**Selection of a crystal by mean nearest-neighbour distance among crystals of four elements**

The task is to find which of 10 crystals of four elements has a mean nearest-neighbour distance of 2.0859 Å, within 0.0400 Å. The mean nearest-neighbour distance is calculated for one candidate at a time with vdW-DF-cx in SIESTA. The table below gives the mean atomic mass for each candidate.

```
candidate    structure  mean atomic mass (u)
ScInGe2Te5        P3m1                   105
Ni2RhIrMo12       Fm-3                    98
Sr3CdFe2O6        C2/m                    49
AlGa3B2N6         Amm2                    28
TiSiSnC           Pmm2                    52
Cu2ZnSnS4          I-4                    55
InBAsN           P-6m2                    54
InBSbN             R3m                    65
Nb2NiIrSi2        R-3m                    82
LiZr4CuSb6       I-42m                    97
```

Among crystals of four elements, a higher mean atomic mass has mostly been found together with a larger mean nearest-neighbour distance in earlier results. This trend is used to select candidates.

1. The search starts with Cu2ZnSnS4, which gives 2.3199 Å.
2. Since the value is above the target, Sr3CdFe2O6 is chosen next for its lower mean atomic mass of 49 u. It yields 2.1074 Å.

With this result the target of 2.0859 Å is met. This is the crystal sought.